## Locating a wanted band gap among crystals that contain oxygen

Which of 9 crystals that contain oxygen reaches a band gap of 0.424 eV, within 0.100 eV? To answer this, the band gap is calculated with PBEsol+D3 in SIESTA 5.4.2, one candidate after another. The geometries were not relaxed anew here, but taken from an earlier relaxation with PBE. The search can draw on the mean atomic mass, known for every candidate and set out in the table below.

| candidate | mean atomic mass (u) |
|---|---|
| MgIn4CdO8 (F-43m) | 52 |
| La2AlGaO6 (P4/mmm) | 47 |
| Cd2SiO4 (Pbam) | 45 |
| ZnCdO2 (R3m) | 52 |
| LiBiO3 (R-3c) | 53 |
| Mg4Zn3O7 (R3m) | 29 |
| InCuO2 (P6_3/mmc) | 53 |
| Si3Ge2O10 (C2) | 26 |
| MgZnO2 (P3m1) | 30 |

Earlier results for crystals that contain oxygen show that those with a higher mean atomic mass mostly have a smaller band gap, and this trend guides the choice of candidates.

1. The search begins with Cd2SiO4, whose band gap comes out as 0.774 eV.
2. The result is too high, so a candidate with a higher mean atomic mass is needed, and MgIn4CdO8, at 52 u, gives 1.196 eV.
3. The result for MgIn4CdO8 moved away from the target, contrary to the rule of thumb, which shows that the mean atomic mass is not all that counts. The search nevertheless continues. With the value too high, the next choice is LiBiO3, which has a higher mean atomic mass of 53 u and gives 0.414 eV.

This crystal is therefore the one that was sought, and the search ends here.